## WSnO5 (Pmn2_1): locating the strain along [100] under uniaxial stress that yields a chosen minimum direct gap

For WSnO5 (Pmn2_1), the strain along [100] under uniaxial stress is sought at which the minimum direct gap equals 1.02 eV to within 0.01 eV. The minimum direct gap is calculated with PBEsol using CP2K. The structures used here are those obtained from a relaxation with PBE. No settings other than -3, -1.5, 0, +1.5 and +3 % could be computed in this series.

The series began at 0 %, with a result of 1.05 eV. As the value is too high and the direction is not yet known, a second point was calculated at -3 %. The result was 1.18 eV. That step increased the distance to the target. The search was therefore continued on the other side, at +3 %, giving 0.92 eV. Since the results at 0 % and +3 % bracket the target, +1.5 % was chosen next. The result was 0.98 eV. No available setting gives a result within the tolerance. The two settings on either side of the target of 1.02 eV are 0 % and +1.5 %, and the closer of them is 0 %, which gave 1.05 eV. Linear interpolation between their results indicates a setting of about +0.6 %.